Target: a Young's modulus of 30 GPa, within 4 GPa, for one of 9 crystals that contain barium. Calculations are done one at a time with PET-OMat-S in UPET 0.3.1. Each candidate already has a calculated mean nearest-neighbour distance. These are:

<table>
<tr><th>candidate</th><th>structure</th><th>mean nearest-neighbour distance (Å)</th></tr>
<tr><td>BaNbO3</td><td>cubic perovskite</td><td>2.248</td></tr>
<tr><td>BaZrFe2O6</td><td>P4/mmm</td><td>2.096</td></tr>
<tr><td>BaCaLi2Sb2</td><td>P-3m1</td><td>3.028</td></tr>
<tr><td>BaCaMg4P4</td><td>P2/m</td><td>2.698</td></tr>
<tr><td>BaSrPt2P2</td><td>P-3m1</td><td>2.721</td></tr>
<tr><td>BaMnBiP</td><td>I4/mmm</td><td>2.842</td></tr>
<tr><td>Ba2Mg3ZrHfCo2</td><td>Pm</td><td>2.824</td></tr>
<tr><td>BaNiPdAs2</td><td>P2_1/m</td><td>2.619</td></tr>
<tr><td>BaSrSn</td><td>half-Heusler</td><td>3.572</td></tr>
</table>

Guide for the choice: in earlier results for crystals that contain barium, a larger mean nearest-neighbour distance mostly comes with a lower Young's modulus.

1. For BaSrPt2P2, taken first, the Young's modulus is 83 GPa.
2. Since the value is too high, a crystal with a larger mean nearest-neighbour distance is chosen next. This is BaCaLi2Sb2, with 3.028 Å, and it gives 61 GPa.
3. By a straight-line estimate the target lies at a mean nearest-neighbour distance of about 3.461 Å. Next is BaSrSn (3.572 Å), the closest left: 29 GPa.

That matches. Search done after three runs.